Target: a lattice parameter c of 6.2377 Å (within 0.0070 Å) for Ti3Co2NiSi3 (Amm2). The share of Si replaced by Ge is varied and each setting is calculated with SevenNet-0 in SevenNet. Calculations are available only at 0, 33.3, 66.7 and 100 %.

Starting at 66.7 %, the run gives 6.1610 Å. The value is below the target. With one point the direction is unknown, so the next run is at 33.3 %, giving 6.1302 Å. Since the last step led away from the target, the search turns to 100 %. The result is 6.2330 Å. This satisfies the tolerance. No more settings are tried.